In this example we wanted to know at which share of Pb replaced by Sn the volume per atom of LaPb3 (Cu3Au type) reached 29.810 Å³, within 0.100 Å³. We answered this with PBE calculations in GPAW. We could only run calculations at 0, 33.3, 66.7 and 100 %, so we limited the search to these settings.

At 100 %, the first calculation gave 27.896 Å³. We had started at one end of the range, and the result there was already too low. Because no setting lay further out on that side, the search could only continue in the other direction. The next run used 66.7 % and returned 28.858 Å³.

A straight line through the last two runs reached the target at about 34 %. The nearest setting available was 33.3 %, which gave 29.780 Å³. That was close enough, and the search ended here.